### Searching over the strain along [010] under uniaxial stress for a wanted uniaxial stress of GeSnSe2 (Pm)

The uniaxial stress of GeSnSe2 (Pm) depends on the strain along [010] under uniaxial stress. We look for the strain along [010] under uniaxial stress that gives 0.33 GPa, within 0.08 GPa. For this we run r2SCAN+rVV10 calculations in VASP. The runs are limited to -1.5, -0.75, +0.75 and +1.5 %.

We start at −0.75 %. The result is −0.38 GPa. The last result was too low. The next step follows from the fact that more stretching needs more tensile stress. We therefore try +1.5 %. The run gives 0.76 GPa. Draw a straight line through the last two results. It meets the target near +0.65 %. The closest setting we can use is +0.75 %, which gives 0.37 GPa. This result matches 0.33 GPa within the tolerance. So the search is complete.